Target: a transverse strain of −0.348 % for CsPbBr3 (cubic perovskite), within 0.060 %, reached by adjusting the strain along [111] under uniaxial stress. Method: r2SCAN, in VASP. The possible settings for a run are limited to -1.6, -0.8, +0.8 and +1.6 %, so the answer has to be found among these values.

A first calculation at −0.8 % returns 0.319 %. So far the result is too high. It is known that a crystal that is stretched in one direction usually shrinks across it. The search therefore continues with +0.8 %, and the calculation returns −0.316 %. This value satisfies the tolerance, so the protocol stops at this point.